Finding the biaxial strain in the (0001) plane at which GaS (P6_3/mmc) reaches a wanted minimum direct gap

We look for the biaxial strain in the (0001) plane at which GaS (P6_3/mmc) has a minimum direct gap of 1.4 eV (to within 0.1 eV), using LDA (VWN) in FLEUR. Before the calculations, the structures were relaxed using PBE+D3(BJ). Runs can be performed at -1.5, 0, +1.5 and +3 %, but not at any intermediate setting.

We start at -1.5 %, which gives 1.8 eV. Starting from an extreme setting, the first result came out too high. This leaves the settings on one side only, and the next run, with +1.5 %, yields 1.1 eV. Fitting a straight line to the last two runs gives about +0.2 %. Running at 0 %, the nearest setting, yields 1.4 eV. The result falls within the tolerance, and no further runs are needed.